The aim is to find the biaxial strain in the (10-10) plane at which Si5SnC6 (P3m1) has a volume per atom of 11.416 Å³, within 0.030 Å³. Each run is a PET-MAD-S 1.6 calculation in UPET. Runs are possible at -1.5, -0.75, 0, +0.75 and +1.5 % only.

The first run, at 0 %, gives 11.292 Å³.

Value too low. The correction follows from the fact that stretching a crystal usually gives it more volume, so +1.5 % is run next and gives 11.566 Å³.

From the last two runs, a linear estimate gives roughly +0.68 %. The closest setting that can be used is +0.75 %. It yields 11.429 Å³.

This is within the tolerance, and the search ends after three runs.